Using PBEsol in Quantum ESPRESSO, I looked for the biaxial strain in the (11-20) plane at which the Fermi velocity of WN (WC type) equals 7.41 ×10⁵ m/s to within 0.01 ×10⁵ m/s. I could only run the calculations at -1.5, -1, -0.5 and 0 %, so the answer has to come from those settings.

The first calculation, at 0 %, comes out at 7.26 ×10⁵ m/s. Because I had started at an extreme setting and fallen short, there was only one direction left to go. I moved to −0.5 % and obtained 7.33 ×10⁵ m/s. The linear estimate from the last two runs is about −1.07 %. The nearest setting I can use is −1 %, which gives 7.37 ×10⁵ m/s. Fitting a straight line to the last two runs points to about −1.50 %. The nearest setting, −1.5 %, gives 7.41 ×10⁵ m/s. With 7.41 ×10⁵ m/s at −1.5 %, I have reached 7.41 ×10⁵ m/s within the tolerance, after four runs.